### Finding the biaxial strain in its plane that gives CdPb3O4 (single layer) a chosen minimum direct gap

Using GPAW with GLLB-SC, runs at several values of the biaxial strain in its plane are made until the minimum direct gap of CdPb3O4 (single layer) is within 0.01 eV of 3.34 eV. Each crystal structure had first been relaxed with rev-vdW-DF2, and these calculations build on that. Runs are available only at the following settings: 0, +0.8, +1.6 and +2.4 %.

At 0 %, the starting point, the result is 3.37 eV. Since the first value, taken at one end of the available settings, was too high, the remaining candidates all lie on a single side. Next comes +1.6 %, and it gives 3.30 eV. From a straight line through the two latest results, the target should be reached at roughly +0.69 %. At +0.8 %, the nearest setting available, the result is 3.34 eV. That is within the tolerance, so the search ends here.